**The biaxial strain in the (0001) plane at which Ga2TeSe (R3m) reaches a chosen mean nearest-neighbour distance**

The mean nearest-neighbour distance of Ga2TeSe (R3m) depends on the biaxial strain in the (0001) plane, and the task is to find the setting at which it equals 2.512 Å within 0.001 Å. All calculations use PBE+D3(BJ) in GPAW. Runs can be carried out only at -2.25, -1.5, -0.75 and 0 %, so the answer has to be found among these settings.

The first calculation, at 0 %, gives 2.517 Å. Stretching a crystal usually moves its atoms apart, as is known from physics. With the current value too high, this fixes the side on which the next setting lies, and -0.75 % was therefore run. Its result was 2.512 Å. With this result the target of 2.512 Å is met within the tolerance, and the search ends.